Using SIESTA 5.4.2 with PW91, we look for the pressure at which the density of Al2Ga2Sb3P (Amm2) comes to 4.490 g/cm³, to within 0.006 g/cm³. Sampling is restricted to 0, 0.5, 1 and 1.5 GPa, with nothing in between.

The search begins at 0 GPa, with a result of 4.374 g/cm³.

So far the result is too low. Because pressure raises the density, the search turns to 0.5 GPa. The run there gives 4.413 g/cm³.

A straight line through the last two runs reaches the target at about 1.49 GPa. The nearest available setting, 1.5 GPa, gives 4.491 g/cm³.

This falls within the tolerance, so the search for 4.490 g/cm³ ends with three runs.